# Adjustment of strain along [0001] under uniaxial stress to a target band gap in Ga2O3 (R-3)

We determine the strain along [0001] under uniaxial stress for which the band gap of Ga2O3 (R-3) comes to 2.672 eV, within 0.010 eV, by a sequence of calculations with PBEsol in the unnamed plane-wave code. At settings other than -1.2, 0, +1.2 and +2.4 %, no runs could be done.

A first run is made at +2.4 %. It gives 2.571 eV.

The value from the first run is too low, and that run used the extreme setting. Accordingly, the search continues on the one remaining side with 0 %, which gives 2.695 eV.

As the target is enclosed by the runs at 0 % and +2.4 %, the next setting is +1.2 %, between them. It gives 2.642 eV.

Of the two neighbouring settings 0 % and +1.2 %, whose results bracket the target of 2.672 eV, neither lies within the tolerance. The best available value is 2.695 eV, obtained at 0 %. A linear interpolation places the target at about +0.5 %.